### Which of the crystals that contain yttrium has the maximum zone-centre phonon frequency without LO shift we want

Goal: find, among 10 crystals that contain yttrium, a crystal with a maximum zone-centre phonon frequency without LO shift of 316.5 cm⁻¹, within 20.0 cm⁻¹. We run PET-OMat-S in UPET on one candidate at a time.

For each candidate, the volume per atom is already known from earlier calculations, as shown in the table.

```
candidate  structure  volume per atom (Å³)
YNbBe2Si2      P-3m1                  15.0
YScGaAu        F-43m                  21.6
YHf2Nb          Pmm2                  23.1
Y2ZnSnS6       P-6m2                  24.3
YBi        CsCl type                  29.5
YSc2Ga2N5       R-3m                  11.5
YCrGe2          Cmcm                  20.0
YSc2Al2N5       R-3m                  10.9
YScIn2N4       I-4m2                  13.2
CaY2Ge2       P4/mbm                  24.9
```

For crystals that contain yttrium, a larger volume per atom has mostly gone with a lower maximum zone-centre phonon frequency without LO shift in earlier results, so that's a useful guide here.

1. We start with YScGaAu, and its maximum zone-centre phonon frequency without LO shift comes out at 167.2 cm⁻¹.
2. Since the result is below the target, we pick YNbBe2Si2 with its smaller volume per atom of 15.0 Å³. That gives 643.2 cm⁻¹.
3. A linear estimate from the last two runs points to a volume per atom of around 19.5 Å³. So next is YCrGe2, at 20.0 Å³, and the result is 308.7 cm⁻¹.

So the search stops here: this crystal is the one, found after three runs.